Goal: find the share of Mg replaced by Ba at which the Poisson's ratio of MgO (rock salt) reaches 0.2848, within 0.0030. We run PBEsol calculations in VASP 6.6.1. The only settings we can calculate are 0, 25, 50, 75 and 100 %.

We start at 25 % and get 0.2637.

The result lies below the target. To find out which way to go, we run at 0 % and get 0.1869.

Wrong direction. The next run at 50 %, on the opposite side, gives 0.2761.

Right direction, too short a step. The next run at 75 % gives 0.2845.

This is within the tolerance, so the search stops here.